We seek the biaxial strain in its plane for which the calculated minimum direct gap of Hf4Se3S5 (single layer) equals 0.86 eV within 0.03 eV. All runs use PBEsol in VASP 6.6.1. The admissible settings are -2.4, -1.2, 0, +1.2 and +2.4 %, and no values between them are computed.

A first calculation at 0 % gives 0.61 eV. This is too low. One run does not show which direction to take, so a second run is made at +1.2 %, giving 0.77 eV. A linear estimate gives about +1.9 %. The next run uses the nearest available setting, +2.4 %, and yields 0.91 eV. The target of 0.86 eV falls between the results of two adjacent settings, +1.2 % and +2.4 %. Both miss the tolerance. The nearer result belongs to +2.4 % and is 0.91 eV. On a straight line between the two results, the target is reached at about +2.0 %.